A search among films with (010) faces for a given band gap: progress report

The question is which of 10 films with (010) faces has a band gap of 1.178 eV, within 0.060 eV. We calculate the band gap with PBEsol in GPAW, one candidate at a time.

Below are the values of mean nearest-neighbour distance for all candidates, as obtained in earlier calculations.

```
candidate         crystal structure    film  mean nearest-neighbour distance (Å)
YScInN3(010)                   Imm2   9.4 Å                               2.2549
Cu3AgPt2(010)                  Amm2   3.7 Å                               2.5172
BaTiAg2Se4(010)                I222   7.5 Å                               2.5389
AlMo3(010)                     Immm   6.6 Å                               2.6214
Si3Ge4C(010)                     Cm   3.8 Å                               2.1024
GeSnO4(010)                  P2_1/c   4.6 Å                               1.8813
Ga2In2SbAs3(010)                 Cm  10.6 Å                               2.5281
CrCdTe2(010)                    R3m   8.9 Å                               2.6811
TiAl2(010)                     Pmmn   7.5 Å                               2.7500
AlGa3SbAs3(010)                  Cm   4.1 Å                               2.4387
```

A useful guide comes from earlier results for films with (010) faces: where the mean nearest-neighbour distance is larger, the band gap is mostly smaller. The search begins with Ga2In2SbAs3(010), with a band gap of 0.625 eV. Too low. We therefore moved to a smaller mean nearest-neighbour distance and took YScInN3(010), with 2.2549 Å. It yields 1.199 eV. That matches the target of 1.178 eV within the tolerance, and the search ends after two runs.